At which biaxial strain in the (0001) plane does the band gap of ScGaO3 (R32) come to 3.240 eV, within 0.030 eV? This was answered with PBE calculations in VASP. Runs were possible only at -1, 0, +1 and +2 %.

The search started at 0 %, which gave 3.650 eV. The value was above the target. With a single run the direction was unknown, so a second run followed at +1 %, giving 3.479 eV.

A straight line through the two latest runs gave about +2.4 % for the target, so the next run was at +2 %, the closest available. It gave 3.259 eV. This was within the tolerance, and the search for 3.240 eV ended after three runs.